This section looks for a mean nearest-neighbour distance of 2.537 Å, to within 0.020 Å, among 16 crystals of space group P3m1 that contain manganese. The mean nearest-neighbour distance of each candidate is computed separately with PBEsol in Quantum ESPRESSO. The table below gives the known mean atomic mass of every candidate.

\begin{tabular}{lr}
\hline
candidate & mean atomic mass (u) \\
\hline
MnFeNi9Pt & 69.5 \\
MnHgS2 & 79.9 \\
Mn2PdSe2S & 67.7 \\
Zr3HfMn8 & 74.3 \\
MnZn5O6 & 39.8 \\
MnSiN2 & 27.8 \\
Mn2FeSe2S & 59.3 \\
MnCrAsP & 53.2 \\
MnHgSeS & 91.6 \\
MnPbAsP & 92.0 \\
MnFeCoNi & 57.1 \\
MnFeNiPd & 69.0 \\
Mn2SeS & 55.2 \\
Mn2CuSe2S & 60.6 \\
MnCdS2 & 57.9 \\
MnHgSe2 & 103.4 \\
\hline
\end{tabular}

Earlier results for crystals of space group P3m1 that contain manganese show that those with a higher mean atomic mass mostly have a larger mean nearest-neighbour distance. This trend guides the choice of candidates.

Starting with MnCrAsP, the result is 2.373 Å. The result falls short of the target. The next candidate therefore has a higher mean atomic mass: MnFeNiPd (69.0 u), which gives 2.397 Å. Being below the target, this calls for a higher mean atomic mass. MnHgS2, at 79.9 u, gives 2.415 Å. Below the target, the search moves to a higher mean atomic mass and takes MnHgSeS (91.6 u). This gives 2.445 Å. This is too low, so a crystal with a higher mean atomic mass is next: MnHgSe2, with a mean atomic mass of 103.4 u. It gives 2.540 Å. This crystal meets the target of 2.537 Å within the tolerance, and the search stops.